This section searches 11 lead-doped crystals for a substitution energy of 2.7 eV, with a tolerance of 0.2 eV. We compute the substitution energy of one candidate after another with MACE-MPA-0 in MACE 0.3.16.

For each candidate, the change in volume per atom is already known from previous calculations. The table collects these values.

| candidate | crystal structure | defect | change in volume (%) |
|---|---|---|---|
| MgSc2S4 | spinel | Pb-doped, cell of 28 atoms | 2.518 |
| GaCd2CuSe4 | I-42m | Pb-doped, cell of 32 atoms | 3.240 |
| Al3GaO6 | R-3 | Pb-doped, cell of 40 atoms | 3.819 |
| AlAgHg2S4 | I-42m | Pb-doped, cell of 40 atoms | 2.170 |
| CuAsS | Pnma | Pb-doped, cell of 48 atoms | 1.058 |
| HfTiBN | R3m | Pb-doped, cell of 28 atoms | 2.172 |
| Li2Mg | Cmcm | Pb-doped, cell of 36 atoms | −0.807 |
| CaAl2Si2 | P-3m1 | Pb-doped, cell of 30 atoms | 2.580 |
| MoN | P6_3/mmc | Pb-doped, cell of 32 atoms | 4.102 |
| AlAs | zinc blende | Pb-doped, cell of 54 atoms | 0.962 |
| InN | zinc blende | Pb-doped, cell of 32 atoms | 1.238 |

Among lead-doped crystals, a larger change in volume per atom mostly goes with a higher substitution energy, as earlier results show. The search uses this relation to choose its candidates.

A first calculation, for Pb-doped MoN, returns 6.3 eV. We are above the target and move to Pb-doped AlAgHg2S4, whose change in volume per atom of 2.170 % is smaller. This gives 0.2 eV. A linear estimate from the last two results places the target near a change in volume per atom of 2.962 %. We take Pb-doped GaCd2CuSe4, the closest of those left at 3.240 %, and obtain 1.1 eV. The value lies below the target. We therefore choose Pb-doped Al3GaO6, with a larger change in volume per atom of 3.819 %, and obtain 4.5 eV. After four runs, the search ends without a match. The results so far, together with the rule that guides the search, place the wanted crystal at a change in volume per atom between 3.240 % and 3.819 %, but none of the untried candidates falls in that range. The closest result belongs to Pb-doped GaCd2CuSe4, at 1.1 eV.